The task is to find, among 8 crystals of four elements, one with a density of 4.08 g/cm³ ± 0.20 g/cm³. Candidates are calculated one after another with PBEsol in GPAW 26.7.0.

For every candidate, the mean atomic mass is known in advance:

```
candidate            mean atomic mass (u)
Cs2InCuCl6 (P-3m1)                   65.7
LiInTl2Cl6 (P4/mmm)                  74.3
InCuAgPd3 (P3m1)                    100.9
Hg4TeSeS2 (P3m1)                    134.1
TaNb2MoAs8 (Pm)                      88.5
Zn2Cd2SnTe5 (Imm2)                  111.2
Ba2H3NO6 (P-62m)                     32.3
GaInAsP (R3m)                        72.6
```

For crystals of four elements, earlier results suggest that the mean atomic mass and the density mostly rise together. Candidates with a higher mean atomic mass are therefore expected to have a higher density.

Candidate 1 is InCuAgPd3, giving 11.01 g/cm³. The value is too high, so the search turns to a lower mean atomic mass: Ba2H3NO6, at 32.3 u, gives 4.11 g/cm³. The result matches the target of 4.08 g/cm³ within the tolerance, and this crystal is the one sought. The search ends after two runs.